The question was at which biaxial strain in the (0001) plane the density of Co (hcp) would reach 9.1 g/cm³, within 0.1 g/cm³, and we answered it with PBEsol calculations in Quantum ESPRESSO. Only the settings -1.2, 0, +1.2 and +2.4 % are admissible for the calculations.

At 0 %, the starting point, the calculation gave 9.4 g/cm³.

Since stretching a crystal usually lowers its density, and our value was too high, we went to +1.2 % next. It came out at 9.3 g/cm³.

The direction was right but the step was too short. The next run, further on at +2.4 %, gave 9.1 g/cm³.

That landed within the tolerance, which ended the search.